Among 12 crystals of three elements, we want one with a band gap of 1.09 eV, give or take 0.10 eV. The calculations use PBEsol in FLEUR and treat one candidate per run. We did not relax the structures with the same method: that step was done with PBE. To guide the choice, here is the mean atomic mass of every candidate, known before the search.

| candidate | structure | mean atomic mass (u) |
|---|---|---|
| TiGa3N4 | Pm-3m | 39.1 |
| Sc3AlN4 | R-3m | 27.2 |
| MgZn3O4 | Pmc2_1 | 35.6 |
| Co3Cu3Sn2 | R-3m | 75.6 |
| Cu3Pd3Sn2 | R3m | 93.4 |
| LiInO2 | R-3m | 38.4 |
| YGa2N3 | P-3m1 | 45.1 |
| ZrGeO4 | Pc | 38.0 |
| FeCo2Pt2 | I4/mmm | 112.8 |
| ScAlN2 | C2/m | 25.0 |
| Hf4C3N | R-3m | 95.5 |
| YScO3 | P6_3/mmc | 36.4 |

Earlier results for crystals of three elements show that those with a higher mean atomic mass mostly have a smaller band gap. This guides which candidate to try next.

We start with Co3Cu3Sn2, which gives 0.00 eV. Since the value is too low, we pick YGa2N3, whose mean atomic mass is lower at 45.1 u. The calculation gives 1.06 eV. Since this matches 1.09 eV within the tolerance, the search ends with this crystal.